Our question is which of 12 crystals of space group Pm has a band gap equal to 2.3 eV, within a tolerance of 0.1 eV. We answer it by calculating one candidate at a time, with PBE in SIESTA.

The table below gives the mean atomic mass of each candidate, which is known in advance.

```
candidate,mean atomic mass (u)
MgCd3SeS3,67.1
Si5GeSn2,56.3
TaNbTe5,130.3
Nb2Ni2Si3Ge,57.5
HfCo2Si4Ge,60.2
Nb2Mo2Se3S3,71.1
ScGa2InN4,44.4
ScAl3N4,22.7
SiGeSn4N8,49.1
ZrSi4GeN8,27.7
Hf3Si3N8,52.3
Ga4AsP2N,53.7
```

To choose among the candidates, we can draw on earlier results for crystals of space group Pm. In these, crystals with a higher mean atomic mass mostly have a smaller band gap.

1. The first candidate is SiGeSn4N8, with a calculated band gap of 0.7 eV.
2. The result lies below the target. We therefore turn to ZrSi4GeN8, which has a lower mean atomic mass of 27.7 u, and obtain 2.4 eV.

This is the crystal we were looking for, and the search ends here after two runs.